### Finding the strain along [110] under uniaxial stress that gives GaAs (zinc blende) a chosen volume per atom

We want to know the strain along [110] under uniaxial stress at which GaAs (zinc blende) has a volume per atom of 23.89 Å³, to within 0.02 Å³. The runs below were done with PBE in GPAW. Results can be looked up for the settings -0.8, 0, +0.8 and +1.6 %, but not for any intermediate setting.

Starting at +0.8 %, we obtain 24.09 Å³. At this point the result is too high. It is known that stretching a crystal usually gives it more volume. The search therefore continues with 0 %, and the value becomes 23.99 Å³.

Drawing a straight line through the last two results, we expect the target at about -0.80 %. The run at -0.8 %, the nearest setting we can use, gives 23.88 Å³. With this result the target of 23.89 Å³ is met, and the search ends.

The following table gathers the runs discussed above and keeps the order in which they were made.

```
strain (%),volume per atom (Å³)
0.8,24.09
0,23.99
-0.8,23.88
```